**Which of the crystals that contain arsenic has the wanted band gap**

Target band gap: 0.31 eV, within 0.03 eV. Candidates: 10 crystals that contain arsenic. Calculated one by one, PBEsol, Elk. Crystal structures: relaxed with HSE06 first. The values here were calculated on those. Table of candidates with their known mean atomic mass:

```
candidate    structure  mean atomic mass (u)
B2AsP            P-4m2                  31.9
Cu3As        ReO3 type                  66.4
BAs        zinc blende                  42.9
GaAs       zinc blende                  72.3
LiAsSe2            R3m                  60.0
GaBAsP             R3m                  46.6
Al2AsP           P-4m2                  40.0
MgSiAs2          I-42d                  50.6
GaAs          wurtzite                  72.3
NaAsSe2            R3m                  64.0
```

For crystals that contain arsenic, a higher mean atomic mass mostly goes with a smaller band gap. That is from earlier results. We use it to pick the next candidate. Started with Al2AsP. Got 1.13 eV. The value is too high. With a higher mean atomic mass of 72.3 u, GaAs (zinc blende) is next and gives 0.33 eV. This is the one. We stop here.